We look for a crystal with a Debye temperature of 516.5 K, give or take 10.0 K, among 12 crystals that contain barium. The calculations use rigid-ion Morse in LAMMPS and are done for one candidate at a time. For each candidate, the mean atomic mass is known in advance. It is listed here.

```
candidate     structure  mean atomic mass (u)
BaSrTiO4           I4mm                    48
BaCaZr2O6          Pmm2                    46
BaMg3O4           Pm-3m                    34
BaSr2Zr2SnO9       Cmmm                    51
Ba2SrTi3O9         Cmmm                    43
BaSr2Ge3O9       P4/mmm                    45
Ba4CaO5            I4/m                    67
BaSrTiSnO6     P4_2/mmc                    49
BaSrZrTiO6     P4_2/mmc                    46
BaSr2Sn3O9        P-3m1                    54
Ba3ZrSn2O9       P4/mmm                    59
BaSrO2            P-3m1                    64
```

Among crystals that contain barium, a higher mean atomic mass mostly goes with a lower Debye temperature, according to earlier results. This helps us choose the next candidate.

Our first choice is BaSr2Zr2SnO9, which gives 555.8 K. The result is above the target. The next candidate should have a higher mean atomic mass, so we take BaSr2Sn3O9 (54 u) and obtain 517.2 K. We have found the crystal we were looking for, which ends the search.